Calculations with HSE06 in the unnamed plane-wave code serve to determine the biaxial strain in the (10-10) plane at which Ga2O3 (R-3c) reaches a band gap of 4.77 eV, within 0.01 eV. Relaxation of the structures had been done with r2SCAN in advance. Calculations can be carried out only at the following settings: -3.6, -2.4, -1.2 and 0 %.

The search starts at 0 %, which gives 4.63 eV. Because the opening run used the extreme setting and fell short of the target, the remaining options all lie on one side of it. Next in line is -2.4 %, with a result of 4.87 eV. A straight line through the last two runs reaches the target at about -1.4 %. The nearest available setting is -1.2 %, which gives 4.77 eV. That result lies within the tolerance, so the search stops here after three runs.

In order of execution, the runs discussed so far are summarized below.

```
strain (%)  band gap (eV)
0                    4.63
-2.4                 4.87
-1.2                 4.77
```